Which of 11 crystals of three elements comes to an entropy at 298 K of 41.96 J/(K·mol of atoms), give or take 1.00 J/(K·mol of atoms)? To find out, PBEsol calculations in VASP are run for one candidate at a time. Values of the volume per atom from earlier calculations are available for all candidates and are shown below.

| candidate | volume per atom (Å³) |
|---|---|
| LaPb3Te4 (Pm-3m) | 33.787 |
| LiOsO3 (R3c) | 9.737 |
| Zn3CdO4 (Cm) | 12.869 |
| Sc2GaN3 (I4/mmm) | 10.712 |
| LiAg2Ge (Heusler) | 15.631 |
| HfInAg2 (Heusler) | 18.503 |
| Al3BP4 (P-43m) | 17.999 |
| ScAl2Ni3 (P-3m1) | 12.856 |
| YZr3B8 (P6/mmm) | 10.473 |
| TiAlN2 (P4/mmm) | 8.925 |
| NaInS2 (R-3m) | 20.735 |

For crystals of three elements, earlier calculations indicate that where the volume per atom is larger, the entropy at 298 K is mostly higher as well. This trend steers the search. The first candidate is YZr3B8, with a calculated entropy at 298 K of 12.39 J/(K·mol of atoms). As the result is too low, the search moves to a larger volume per atom and takes NaInS2 (20.735 Å³), which comes out at 32.18 J/(K·mol of atoms). The value is too low, which points to a larger volume per atom. The next choice, LaPb3Te4 at 33.787 Å³, yields 53.66 J/(K·mol of atoms). The search ends here without a match. Taken together, the results so far and the rule that guided the search place the volume per atom of the wanted crystal between 20.735 Å³ and 33.787 Å³, yet none of the untried candidates falls in that range. The closest value found was that of NaInS2, at 32.18 J/(K·mol of atoms).